Question: at which biaxial strain in the (0001) plane does the mean nearest-neighbour distance of AuSn (NiAs type) reach 2.8626 Å, within 0.0007 Å? Answered by calculations with PET-OMat-S in UPET. The calculations can be done at -2.4, -1.2, 0, +1.2 and +2.4 % and at no other settings.

Initial setting 0 %. Result: 2.8577 Å.

Too low. One run does not show which way to go, so a second run at -2.4 %: 2.8681 Å.

A linear estimate gives about -1.1 %. Run at -1.2 %, nearest possible: 2.8624 Å.

The target was 2.8626 Å, and this result is within tolerance. Done.